**Which biaxial strain in the (001) plane gives AlP (zinc blende) the wanted minimum direct gap**

The target is a minimum direct gap of 4.093 eV for AlP (zinc blende), with a tolerance of 0.030 eV. The setting varied is biaxial strain in the (001) plane. Each run is an HSE06@PBE calculation in GPAW 26.7.0. The geometries used here come from an earlier relaxation with PBEsol. Only -2, -1, 0, +1 and +2 % can be used as settings.

The first run, at 0 %, gives 4.158 eV.
The result is too high. With only one point, the direction is unknown. A second run at -1 % gives 4.212 eV.
The last two points, joined by a straight line, meet the target at about +1.2 %. The closest setting on offer is +1 %. There the value is 4.002 eV.
The search ends without a match. The target of 4.093 eV falls between the results for the neighbouring settings 0 % and +1 %. Neither result is within the tolerance. The best is 0 %, with 4.158 eV. A straight line between them would reach the target at about +0.4 %.